Screening films with (11-20) faces that contain tin for a target electron affinity

One candidate at a time, PBEsol runs in the unnamed code look for a crystal among 9 films with (11-20) faces that contain tin with an electron affinity of 3.32 eV, within 0.05 eV.

From earlier calculations, the candidates have the following band gaps:

\begin{tabular}{lrrr}
\hline
candidate & crystal structure & film & band gap (eV) \\
\hline
Ge2Sn(11-20) & P3m1 & 4.2 Å, H-capped & 1.56 \\
CdSnSb2(11-20) & R3m & 4.6 Å & 0.69 \\
CdSnO3(11-20) & R-3 & 8.2 Å & 1.24 \\
SnPb4Se5(11-20) & R-3m & 4.3 Å & 1.33 \\
Li2SnN2(11-20) & P-3m1 & 4.9 Å & 0.51 \\
GeSn(11-20) & P3m1 & 4.3 Å, H-capped & 1.45 \\
SiGe3Sn2(11-20) & P3m1 & 4.2 Å, H-capped & 1.69 \\
SrCdSnH2(11-20) & P3m1 & 7.1 Å & 0.67 \\
MgSnAs2(11-20) & R3m & 8.6 Å & 0.59 \\
\hline
\end{tabular}

For films with (11-20) faces that contain tin, earlier results suggest that the electron affinity is mostly smaller where the band gap is larger, so the choice follows the band gap.

First candidate: CdSnSb2(11-20), with an electron affinity of 4.25 eV. To come down, the next choice is CdSnO3(11-20), whose band gap of 1.24 eV is larger. It gives 5.65 eV. CdSnO3(11-20) breaks the rule of thumb and moves away from the target. Since band gap is not all that counts, the search goes on. To come down, the next choice is SiGe3Sn2(11-20), whose band gap of 1.69 eV is larger. It gives 3.23 eV. Linear estimate: a band gap of about 1.67 eV. Nearest remaining candidate Ge2Sn(11-20) (1.56 eV), result 3.33 eV. This crystal is the one the search was looking for.